# Searching crystals that contain palladium for one with a wanted density

To find, among 13 crystals that contain palladium, the one with a density of 6.132 g/cm³, within 0.400 g/cm³, I calculated the candidates one by one using r2SCAN in VASP. I started from the known mean atomic mass of each candidate, listed in the table below.

| candidate | structure | mean atomic mass (u) |
|---|---|---|
| K2PdC2 | P-3m1 | 42 |
| Ti4PdPt3Sn4 | P-43m | 113 |
| K2PdCl4 | P4/mmm | 47 |
| Sr3CaIn2Pd4 | P1 | 96 |
| NiCuPd2Sn4 | C2/m | 101 |
| BaPdS2O | Cmcm | 65 |
| VPdPt | Fddd | 117 |
| PdPt3Si2Ge2 | Pm | 112 |
| YCdPd | half-Heusler | 103 |
| PdF2 | rutile | 48 |
| Pd2GeSn | Pmn2_1 | 101 |
| PdSi | P4/nmm | 67 |
| YbPd2Pb2 | I4/mmm | 160 |

Since earlier results for crystals that contain palladium show that a higher mean atomic mass mostly comes with a higher density, I let this guide the choice. For PdSi, the first one I calculated, the result was 7.852 g/cm³. This was too high, which called for a lower mean atomic mass. I chose PdF2 at 48 u, and the result was 5.932 g/cm³. That makes this crystal the one being looked for, and the search stops here.